At which strain along [11-20] under uniaxial stress does the minimum direct gap of CdPbSe2 (P6_3mc) come to 1.738 eV, within 0.006 eV? We find out with HSE06 in PySCF. Before these calculations we relax all structures with r2SCAN. We restrict the search to the settings we can compute, which are -4.5, -3, -1.5 and 0 %.

We start at 0 %. The result is 1.773 eV. The first run used a setting at one end of the range and gave a value that is too high. Only settings on one side remain. The next run therefore uses -1.5 %, which gives 1.735 eV. We are within the tolerance now, and the search stops after two runs. To hit 1.738 eV exactly, the setting would be about -1.38 %, by interpolation between the runs.